This search varies the biaxial strain in the (100) plane for HfSnO4 (Cmmm). The target is a band gap of 2.244 eV, give or take 0.010 eV. The calculations use PBE in VASP. Runs are possible only at -0.8, 0, +0.8 and +1.6 %.

First run: at +1.6 %, the value is 1.986 eV. The first run sat at the edge of the available settings. Its value came out too low. All remaining candidates lie on one side, and +0.8 % is next. It yields 2.069 eV. A linear estimate from the last two runs points to about -0.89 %. We run at -0.8 %, the closest setting available. The result is 2.237 eV. This falls within the tolerance of the target value, 2.244 eV. The search ends after three runs.